# Tuning the electronic permittivity of MgZnO2 (Pmmn) by biaxial strain in the (010) plane

Calculations with PBEsol in VASP 6.6.1 are used to find the biaxial strain in the (010) plane that gives MgZnO2 (Pmmn) an electronic permittivity of 4.069, with a tolerance of 0.007. Runs are available at -2, -1, 0, +1 and +2 % and at no intermediate or further settings.

Starting at 0 %, the calculated value is 4.100. This is too high. Since one run does not show which direction to go, a second run is made at -1 %. It gives 4.065. This is within the tolerance, so the search ends after two runs. Interpolated between the calculated points, the setting for exactly 4.069 is about -0.89 %.